To identify which of 11 crystals that contain phosphorus has a Debye temperature of 848 K, within 10 K, candidates are calculated singly with MACE-MPA-0 in MACE.

Earlier calculations give the following values of volume per atom for the candidates.

| candidate | structure | volume per atom (Å³) |
|---|---|---|
| BP | wurtzite | 11.79 |
| TaP4 | P4/mmm | 16.76 |
| Ta4PBr | P4mm | 19.75 |
| Mg2SnPBr3 | P4/mmm | 26.16 |
| GaIn3Sb3P | Pm | 32.04 |
| GaBAsP | R3m | 17.21 |
| Ga2In4Sb2AsP3 | Cm | 27.89 |
| AlGa5AsP5 | Cm | 21.22 |
| In3AsP2 | Imm2 | 27.57 |
| TaNbP2 | Pc | 15.50 |
| Ga8As4P3N | R3m | 20.97 |

The choice of candidates follows a trend seen in earlier results for crystals that contain phosphorus, where a larger volume per atom mostly goes with a lower Debye temperature.

The first candidate is Ta4PBr, with a calculated Debye temperature of 208 K. This is below the target, so the next candidate has a smaller volume per atom: BP, with a volume per atom of 11.79 Å³. It gives 850 K. This lies inside the tolerance, which identifies this crystal as the one sought.